Among 11 crystals that contain tungsten, one with a band gap of 0.59 eV, within 0.03 eV, is sought. The band gap is calculated for one candidate after another with vdW-DF-cx in Quantum ESPRESSO. Relaxation of the structures had been carried out beforehand with PBE+D3(BJ).

The table below gives the mean atomic mass, which is known beforehand for each candidate.

```
candidate  structure  mean atomic mass (u)
WPBr           P-6m2                  98.2
WSeS           P-3m1                  98.3
WPI            P-6m2                 113.9
HfW3S8         P-6m2                  82.2
WTeS             R3m                 114.5
WMoSe2S2       P-6m2                  83.6
WSe2        P6_3/mmc                 113.9
WSeS           P-6m2                  98.3
WMoSe4         P-6m2                  99.3
V2WMoS8         Pmm2                  53.2
Ti2WMoS8        Pmm2                  52.7
```

Among crystals that contain tungsten, a larger band gap is mostly seen where the mean atomic mass is higher, according to earlier results. This guides the selection. V2WMoS8 is calculated first and yields 0.00 eV. Too low a value is obtained, so the search moves to a higher mean atomic mass. For WMoSe2S2, with 83.6 u, the result is 0.60 eV. This crystal matches the target of 0.59 eV, and the search is stopped.